This memo records a search for the strain along [001] under uniaxial stress at which Cs2LiGaH4F2 (C2/m) reaches a volume per atom of 15.958 Å³, give or take 0.030 Å³. All runs use PBEsol in the unnamed code. My runs are limited to -2, -1, 0, +1 and +2 %.

A first calculation at 0 % yields 15.841 Å³. The value so far is too low. Since stretching a crystal usually gives it more volume, I moved to +1 %, which gave 15.974 Å³. This meets the target: at +1 % the result is 15.974 Å³. The search took two runs.